# BaSrTi2O6 (P4/mmm): transverse strain against strain along [001] under uniaxial stress

Question: at which strain along [001] under uniaxial stress does the transverse strain of BaSrTi2O6 (P4/mmm) reach -1.01 %, within 0.10 %? Calculations with rigid-ion Morse in LAMMPS 22 Jul 2025 answer it. Calculations can be done at -3, -1.5, +1.5 and +3 % and at no other settings.

The first run, at +1.5 %, gives -0.50 %.

A crystal that is stretched in one direction usually shrinks across it. With the current value too high, the next setting is +3 %, which yields -0.97 %. That is close enough to the target of -1.01 %, and the search stops after two runs.